This part of the work searches over biaxial strain in the (0001) plane for Mo2Se3S (P3m1) until its band gap matches 0.75 eV to within 0.01 eV, using LDA calculations in Quantum ESPRESSO. For the geometry, we relied on structures relaxed earlier with r2SCAN+D3(BJ). Only -3, -1.5, 0, +1.5 and +3 % are open to us as settings for the runs.

We started at 0 % and got 0.73 eV. Too low so far. To see which way the value moves, we ran a second point at -1.5 % and got 0.78 eV. No setting meets the tolerance. The neighbours -1.5 % and 0 % bracket the target of 0.75 eV, with 0 % nearer at 0.73 eV. Drawing a straight line between their results, we would expect 0.75 eV at about -0.6 %.